The task is to identify which of 12 crystals that contain phosphorus has a minimum direct gap of 1.230 eV, within 0.070 eV. The minimum direct gap is calculated with PBEsol in ABINIT 10.8.3, one candidate at a time. All structures were first relaxed using PBE, and the present calculations were performed on these relaxed structures. As a basis for the selection, the table lists the previously known mean atomic mass of each candidate.

```
candidate    structure  mean atomic mass (u)
Al5As2P3           R3m                    38
Na2Tl2PBr         P4mm                    94
Ga8AsP7          F-43m                    53
AlGaInP3            Cm                    51
BP         zinc blende                    21
B2PN               R3m                    17
GaIn2P3           P3m1                    65
K2Na2PBr          P4mm                    39
Ga3AsP2           P3m1                    58
Rb2Na2PBr         P4mm                    55
NiSi3P4          I-42m                    33
InP        zinc blende                    73
```

For crystals that contain phosphorus, earlier results indicate that the minimum direct gap is mostly smaller where the mean atomic mass is higher. This trend is used to choose the next candidate.

The first calculation, for BP, gives 3.350 eV. This is too high, so a crystal with a higher mean atomic mass is taken next. The choice is InP, with a mean atomic mass of 73 u, and it gives 0.336 eV. The last two results, joined by a straight line, point to a mean atomic mass of about 58 u. Calculation for the nearest remaining candidate, Ga3AsP2 with 58 u, returns 0.876 eV. A linear estimate from the two latest results gives a mean atomic mass of approximately 48 u. Of the candidates not yet calculated, AlGaInP3 lies nearest at 51 u, and it yields 1.382 eV. A straight line through the last two results puts the target at a mean atomic mass of about 53 u. Of the remaining candidates, Ga8AsP7 comes closest, at 53 u, and gives 1.253 eV. This crystal therefore meets the target of 1.230 eV, and the search concludes after five runs.